I looked for the thickness of a film with (100) faces that gives GaInAg2Se4 (I-4) a mean nearest-neighbour distance of 2.4201 Å, allowing 0.0020 Å either way. The calculations use PBEsol in the unnamed plane-wave code. The available runs cover 6, 9, 12 and 15 Å and nothing in between.

Starting at 12 Å, I obtain 2.4529 Å. The result lies above the target. I do not yet know which way to go, so I try 15 Å, which gives 2.4597 Å. Wrong direction. At 6 Å, on the other side, the result is 2.4193 Å. That is close enough, so no further runs were needed.